Using UPET at the PET-MAD-S 1.6 level, we calculate the volume per atom of 13 crystals that contain cadmium one at a time until a value of 28.22 Å³, within 0.90 Å³, is found. Each candidate is listed below together with its mean atomic mass, which is known beforehand.

| candidate | mean atomic mass (u) |
|---|---|
| Mg3CdSe4 (P-43m) | 63 |
| MgCdHgS3 (P3m1) | 72 |
| MgCdSn2O6 (R3) | 47 |
| Cd6TeS5 (C2) | 80 |
| Cd5Te4Se (I-4) | 115 |
| Y2CdP2Br2 (R3m) | 73 |
| ZnCdC2O6 (R-3) | 30 |
| MgZnCdHgSe4 (Aem2) | 90 |
| Zn2Cd2SnTe5 (P1) | 111 |
| Cd6TeSe3S2 (Pm) | 92 |
| BaCdF4 (R-3m) | 54 |
| Cd5Hg3SeS7 (R3m) | 92 |
| CdPbTeSe (R3m) | 132 |

Among crystals that contain cadmium, previous calculations show that a higher mean atomic mass generally accompanies a larger volume per atom. The selection is informed by this correlation.

The search starts with MgZnCdHgSe4, yielding 26.76 Å³. With the value too low, a higher mean atomic mass is sought, and Cd6TeSe3S2 (92 u) is selected. It returns 28.60 Å³. Agreement with 28.22 Å³ is achieved within the tolerance, identifying this crystal as the one sought.